We search 10 crystals of space group I-42m for an elastic constant C33 of 88 GPa, allowing 6 GPa. The candidates are calculated one after another with PET-MAD-S 1.6, using UPET.

We begin from earlier calculations, which give the following volume per atom for the candidates.

<table>
<tr><th>candidate</th><th>volume per atom (Å³)</th></tr>
<tr><td>BeAg2PbS4</td><td>21.971</td></tr>
<tr><td>MgCd2HgSe4</td><td>28.395</td></tr>
<tr><td>LiCu2SbS4</td><td>20.110</td></tr>
<tr><td>Si7C</td><td>17.128</td></tr>
<tr><td>Zn2AlAgS4</td><td>20.408</td></tr>
<tr><td>LiAlCd2Se4</td><td>25.906</td></tr>
<tr><td>Al2GaBN4</td><td>9.329</td></tr>
<tr><td>ScAlIn2N4</td><td>13.897</td></tr>
<tr><td>KMg2GaS4</td><td>23.390</td></tr>
<tr><td>Li2CdSiS4</td><td>20.464</td></tr>
</table>

Earlier results for crystals of space group I-42m show that those with a larger volume per atom mostly have a lower elastic constant C33. This guides the choice.

The first candidate is ScAlIn2N4, with an elastic constant C33 of 194 GPa.

To bring the value down, we pick a crystal whose volume per atom is larger: Zn2AlAgS4, at 20.408 Å³. The result is 87 GPa.

Its value matches the target of 88 GPa within the tolerance, and the search stops after two runs.